**Finding the right strain along [111] under uniaxial stress for a chosen mean nearest-neighbour distance in C (diamond)**

At which strain along [111] under uniaxial stress does the mean nearest-neighbour distance of C (diamond) reach 1.513 Å, to within 0.002 Å? Calculations with SCC-DFTB in DFTB+ 25.1 can answer that. The search is confined to -2.4, -1.2, 0, +1.2 and +2.4 %, as these are the only settings at which runs can be made.

The search opens at +2.4 %, with a result of 1.544 Å.

It is well established that stretching a crystal usually moves its atoms apart. Given that the current value is too high, 0 % is the natural next choice, and it yields 1.540 Å.

The direction was right but the distance was not, so -1.2 % comes next, with a result of 1.526 Å.

Going by a straight line through the last two runs, the target should be near -2.3 %. The nearest setting, -2.4 %, produces 1.512 Å.

Close enough: the search is complete.

The table below lists every run described above, in the order in which it was made.

| strain (%) | mean nearest-neighbour distance (Å) |
|---|---|
| 2.4 | 1.544 |
| 0 | 1.540 |
| -1.2 | 1.526 |
| -2.4 | 1.512 |